For Y2AlInN4 (P3m1), the biaxial strain in the (0001) plane is varied until the band gap is within 0.010 eV of 1.107 eV. All runs use WC in Quantum ESPRESSO. Structure relaxation was carried out with PBEsol prior to the calculations reported here. No runs are provided outside the set -1, -0.5, 0, +0.5 and +1 %.

Run 1: 0 %, result 1.137 eV. This is too high. A single run does not show which direction lowers the value, so a second run is made at +1 %. It gives 1.023 eV.

Since the target is bracketed by 0 % and +1 %, +0.5 % is tried next. It gives 1.082 eV. The search ends without a match. The target 1.107 eV lies between the results for the adjacent settings 0 % and +0.5 %, and both are outside the tolerance. +0.5 % comes closest (1.082 eV). A straight line between the two results gives about +0.27 %.